Which of 10 crystals that contain germanium has a minimum direct gap of 2.175 eV, within 0.100 eV? Calculations with rSCAN in GPAW answer this, one candidate at a time. Before these calculations were made, the structures had been relaxed with a different method, PBEsol.

Each candidate's mean atomic mass is known beforehand, as the following table shows.

```
candidate    structure  mean atomic mass (u)
Ru2SiGe           P2_1                 75.71
Cs4HfGeCl12       R-3m                 67.12
Ge4TeSeS2           Cm                 70.15
Ge4TeSe3           R3m                 81.88
Si3Ge2SnN8          C2                 32.88
WGe3Pb3O12          R3                 63.96
SiGe              Imm2                 50.36
Si3GeC4           P3m1                 25.62
Fe4Si3Ge            R3                 47.53
Al2GeO4         spinel                 27.23
```

Earlier results for crystals that contain germanium show that those with a higher mean atomic mass mostly have a smaller minimum direct gap. This guides the choice among the candidates.

We begin with Si3GeC4, for which the calculation gives 3.754 eV. As the last result is too high, we move to Fe4Si3Ge, whose mean atomic mass is higher at 47.53 u, and obtain 0.294 eV. A linear estimate through the last two points gives a mean atomic mass of about 35.62 u for the target. The remaining candidate closest to this is Si3Ge2SnN8, with 32.88 u, and the calculation gives 3.014 eV. The search ends after three runs without a crystal that meets the requirement. Both the values obtained and the guiding rule indicate that a mean atomic mass between 32.88 u and 47.53 u would be needed, yet no untried candidate has a mean atomic mass in that range. Of the crystals examined, Si3Ge2SnN8 came nearest, with 3.014 eV.